Runs with MS2 in VASP were carried out on Ru11Mo (Pmm2) to find the strain along [100] under uniaxial stress that gives a volume per atom of 13.53 Å³, within 0.01 Å³. For this question, results can be obtained at 0, +1, +2 and +3 % only.

A first run was made at 0 %, giving 13.40 Å³. It is known that stretching a crystal usually gives it more volume. As the current value is too low, +2 % is chosen for the next run, and a value of 13.53 Å³ is obtained. The value is accepted, since it falls within the tolerance of the target. The search ends after two runs.